Finding a crystal with a chosen work function among films that contain silicon

The task is to find a crystal with a work function of 4.6 eV among 14 films that contain silicon. A result within 0.1 eV counts. We run PBEsol in the unnamed plane-wave code, one candidate at a time.

We already know the mean nearest-neighbour distance of every candidate from earlier calculations. Here they are.

```
candidate        crystal structure                     film  mean nearest-neighbour distance (Å)
Si3Ge4C(11-20)                 R3m                    9.4 Å                                 2.21
ZrCo6Si6(10-11)             P6/mmm                   11.0 Å                                 2.33
Si6GeC(11-20)                  R3m                    9.2 Å                                 2.17
ZrSi(100)                     Pnma                   10.4 Å                                 2.56
LaMnSi2(001)                  Cmcm                    8.0 Å                                 2.51
Pt2SiGe(100)                     –   7 Å, Ge at the surface                                 2.40
TiNbSi4(010)                  Amm2                    5.3 Å                                 2.48
Sc2AlSi2(100)               P4/mbm                   13.1 Å                                 2.54
Ti3Ta2Si10(001)                  –  11 Å, Ta at the surface                                 2.54
MoSi2(110)                  I4/mmm                    9.0 Å                                 2.54
Ni2RuSi6(001)                 Immm                   17.4 Å                                 2.34
HfTiSiGe(010)                   Pm                    5.5 Å                                 2.53
WSiO4(100)                    Cmmm                   12.7 Å                                 1.82
CaZrCo4Si4(010)               C2/m                    5.7 Å                                 2.34
```

We can use a trend seen in films that contain silicon. Those with a larger mean nearest-neighbour distance mostly have a smaller work function.

We begin with MoSi2(110). Its calculated work function is 4.3 eV. To bring the value up, the next candidate has a smaller mean nearest-neighbour distance: TiNbSi4(010) (2.48 Å). The result is 4.6 eV. This crystal meets the target, 4.6 eV, and we stop after two runs.